## Pressure required for a given lattice parameter a of SiO2 (Cc)

Calculations with r2SCAN in VASP are used to find the pressure that gives SiO2 (Cc) a lattice parameter a of 4.975 Å, with a tolerance of 0.020 Å. Runs are available at 0, 3, 6 and 9 GPa and at no intermediate or further settings.

Starting at 0 GPa, the calculated value is 5.077 Å.

It is known that pressure usually shortens the lattice parameters. With the current value too high, this points to 6 GPa as the next setting. The run gave 4.860 Å.

Drawing a straight line through the last two points puts the target near 2.8 GPa. The run at 3 GPa, the nearest available setting, gives 4.966 Å.

Since this is close enough to 4.975 Å, the search is complete.